To find the biaxial strain in its plane that brings the band gap of CdSnTeSe (single layer) to 0.662 eV (tolerance 0.020 eV), we ran a series of r2SCAN calculations in GPAW 26.7.0. Within this study, runs can be made at -1, 0, +1 and +2 % and at no other setting.

A first calculation at 0 % results in 0.375 eV. To establish a direction after this too-low value, we calculated at +1 %, obtaining 0.514 eV.

From a straight line through the two most recent points, the target lies at roughly +2.1 %. At +2 %, the closest setting available, we obtain 0.651 eV. The result agrees with the target of 0.662 eV within the tolerance, so the search stopped here.